The task for VWAs2Cl2 (P-6m2) is to find the pressure that brings its lattice parameter a to 2.92 Å, within 0.01 Å, using PBE+D3(BJ) calculations in GPAW. Of all possible settings, only 0, 2, 4 and 6 GPa can be used in a run.

First run at 2 GPa: 2.95 Å.

Current result is too high, and pressure usually shortens the lattice parameters. That points to 4 GPa, which comes out at 2.94 Å.

Right direction, too short a step. Moving on to 6 GPa gives 2.92 Å.

6 GPa gives 2.92 Å, which meets the target of 2.92 Å. That ends the search, after three runs.